The task is to find, among 9 crystals of two elements, one with a bulk modulus of 257 GPa within 10 GPa. Each candidate is calculated in turn with LDA in the unnamed plane-wave code.

Known volumes per atom of the candidates, from earlier calculations, are listed below.

| candidate | structure | volume per atom (Å³) |
|---|---|---|
| AlIr | CsCl type | 13.1 |
| TaC | rock salt | 10.7 |
| TiSi | Cmmm | 13.8 |
| SiO2 | P4_12_12 | 14.1 |
| HfOs | CsCl type | 16.4 |
| GaP | R-3m | 19.6 |
| K2S | antifluorite | 31.0 |
| TeO2 | P2_12_12_1 | 14.0 |
| CsH | rock salt | 28.4 |

To choose the next candidate, use the trend seen earlier for crystals of two elements: those with a larger volume per atom mostly have a lower bulk modulus.

The search begins with SiO2, which gives 11 GPa. Too low. Next is TaC, chosen for its smaller volume per atom of 10.7 Å³, and it gives 359 GPa. By a linear estimate from the last two results, the target lies at a volume per atom near 11.7 Å³. Closest among the rest is AlIr, at 13.1 Å³, which gives 260 GPa. That matches the target of 257 GPa, and the search stops after three runs.